I ran r2SCAN in VASP 6.6.1 to find the biaxial strain in the (0001) plane at which Al2Cu (P-3m1) reaches a density of 4.501 g/cm³. The tolerance was 0.010 g/cm³. The settings available to me are -2, -1, 0, +1 and +2 %, and nothing in between.

Starting at 0 %, I got 4.562 g/cm³. Right now the value is too high. Since stretching a crystal usually lowers its density, I moved to +1 %. The value there is 4.495 g/cm³. That result meets the target within the tolerance. No further runs are needed.